To find the strain along [0001] under uniaxial stress giving Ga7P3N4 (R3m) a volume per atom of 14.978 Å³ (tolerance 0.010 Å³), a series of PBEsol calculations was carried out in VASP 6.6.1. Calculations are available only at 0, +1, +2 and +3 %.

The initial calculation, at 0 %, returns 14.818 Å³.

At this stage the result is too low. It is known that stretching a crystal usually gives it more volume, so the search moved to +2 %, which gave 14.971 Å³.

This lies within the tolerance, so the search ends here.